The task is to find, among 11 point defects in crystals that contain ruthenium, a crystal with a defect formation energy of 1.46 eV, to within 0.10 eV, calculating one candidate at a time with PET-OMat-S in UPET.

From earlier calculations we already know the maximum shift of a host atom of each candidate, which is listed here:

```
candidate   crystal structure                                              defect  max. shift of a host atom (Å)
NiRuGe4                  R-3m                 Ge-on-Ni antisite, cell of 24 atoms                          0.179
Pt2Ru                    Immm                 Pt-on-Ru antisite, cell of 27 atoms                          0.078
LaAl2Ru2B              P4/mmm                         B vacancy, cell of 23 atoms                          0.140
Al4Co3Ru               P4/mmm  Co-on-Al antisite (14-fold site), cell of 32 atoms                          0.036
TiNbAl2Ru4               R-3m                 Ti-on-Nb antisite, cell of 32 atoms                          0.018
Al2Ru                    Fddd                        Al vacancy, cell of 23 atoms                          0.260
PdRuSi4                  R-3m          Si vacancy (4-fold site), cell of 23 atoms                          0.212
Ru4Si3Ge                   R3                 Ru-on-Ge antisite, cell of 32 atoms                          0.214
LaRu2Si2               I4/mmm                        Ru vacancy, cell of 24 atoms                          0.107
RuS2                     Pa-3                         S vacancy, cell of 23 atoms                          0.236
TaRuWMo                 F-43m                 Ru-on-Mo antisite, cell of 32 atoms                          0.109
```

Earlier results for point defects in crystals that contain ruthenium show that a larger maximum shift of a host atom mostly goes with a higher defect formation energy, and we use that to pick the next candidate.

The first calculation is for the Pt-on-Ru antisite in Pt2Ru, and the result is 0.00 eV.

The value is too low. The next choice is therefore the Ru-on-Ge antisite in Ru4Si3Ge, which has a larger maximum shift of a host atom of 0.214 Å, and its result is 1.77 eV.

Following a straight line through the last two results lands at a maximum shift of a host atom near 0.190 Å. The Ge-on-Ni antisite in NiRuGe4, at 0.179 Å, is the nearest remaining match, and it gives 1.47 eV.

So the search stops here, since this crystal is the one we were after, found after three runs.